We're searching for the strain along [001] under uniaxial stress that gives SiO2 (Pna2_1) a minimum optical phonon frequency of 86 cm⁻¹, plus or minus 1 cm⁻¹, by running MACE-MPA-0 in MACE at several settings. Runs exist for -0.8, 0, +0.8 and +1.6 %. Those are the only settings we can pick from.

Starting at 0 %, the result is 96 cm⁻¹. That's too high, but one run doesn't tell us which way to go, so we try +0.8 % next. It gives 91 cm⁻¹. A straight line through the last two results hits the target at roughly +1.60 %. The nearest setting to that is +1.6 %, which gives 85 cm⁻¹. Since this is within the tolerance of the target value, there is no need for another run.